For TiVO3 (R3c), the biaxial strain in the (10-10) plane giving a volume per atom of 10.88 Å³ within 0.02 Å³ is located by calculations with PET-OMat-S+D3(BJ) in UPET 0.3.1. Runs can be performed at -2, -1, 0, +1 and +2 %, and at no other setting.

The search starts at +1 %, with a result of 10.77 Å³.
It is known that stretching a crystal usually gives it more volume. As the value was too low, the search moved to +2 %, and the result was 10.88 Å³.
This meets the target: at +2 %, the value is 10.88 Å³, found after two runs.